CdHgS2 (R3m): adjusting biaxial strain in the (0001) plane to reach a chosen strain normal to the plane

We look for the biaxial strain in the (0001) plane that gives CdHgS2 (R3m) a strain normal to the plane of 2.294 %, to within 0.200 %, using r2SCAN in VASP. The setup allows runs at -2.4, -1.2, +1.2 and +2.4 % and at no other settings.

We start at +1.2 % and get -1.143 %.

We know that a crystal that is stretched in a plane usually gets thinner across it. With the value too low, the next setting is -2.4 %, and it returns 2.305 %. That lies close enough to 2.294 %, and the search ends after two runs.